A search over pressure for a chosen change in volume per atom of CoMo2 (fluorite)

For CoMo2 (fluorite), the question was at which pressure its change in volume per atom would equal −0.6 %, to within 0.1 %. Runs with AM05 in VASP were made to answer it. Runs were possible at 1.5, 3, 4.5 and 6 GPa and at no intermediate or further settings.

Starting at 3 GPa, the first result was −1.3 %. The value was too low. Since one run alone did not show which way to go, a second run followed at 4.5 GPa, giving −1.9 %.

Drawing a straight line through the last two results placed the target near 1.2 GPa. The closest setting available was 1.5 GPa, and it gave −0.6 %. This met the target within the tolerance, which concluded the search.